The question is which of 11 sheets that contain oxygen has an electron affinity of 2.8 eV, within 0.2 eV. The electron affinity is calculated with PBE in Quantum ESPRESSO 7.5, for one candidate at a time.

The following table collects known values. It lists the mean nearest-neighbour distance of each candidate, as found in earlier calculations.

| candidate | mean nearest-neighbour distance (Å) |
|---|---|
| Pb2SO | 2.63 |
| IO3 | 1.88 |
| SrGeO2 | 2.02 |
| PtO2 | 2.05 |
| BaGeO2 | 2.05 |
| BrO3 | 1.71 |
| Hg2WO4 | 1.93 |
| Hg2MoO4 | 1.91 |
| CrBrO | 2.16 |
| WO2 | 2.05 |
| NiPtO4 | 1.93 |

The choice is guided by earlier results. For sheets that contain oxygen, those with a larger mean nearest-neighbour distance mostly show a smaller electron affinity.

The first calculation is for PtO2. Its electron affinity is 5.3 eV. Since this is too high, CrBrO is chosen next. Its mean nearest-neighbour distance, 2.16 Å, is larger. It gives 4.8 eV. On a straight line through the last two points, the target lies at a mean nearest-neighbour distance of about 2.60 Å. Pb2SO, with 2.63 Å, is nearest among those left. Its result is 2.8 eV. This crystal is the one sought. The search took three runs.